We search for the share of Si replaced by C that brings the transverse speed of sound of Si (P6_3/mmc) to 5.392 km/s ± 0.050 km/s, using PET-OMat-S in UPET 0.3.1. No settings other than 0, 25, 50, 75 and 100 % can be run.

The search begins at 0 %, with a result of 5.268 km/s.

Too low a value from the first run, made at the outermost setting, leaves one side to search. Running 50 % next yields 7.675 km/s.

With the target bracketed by the runs at 0 % and 50 %, the run at 25 % gives 5.395 km/s.

That matches the target of 5.392 km/s within the tolerance, and the search stops here.

Exactly 5.392 km/s would lie at about 24.4 %, interpolated between the runs.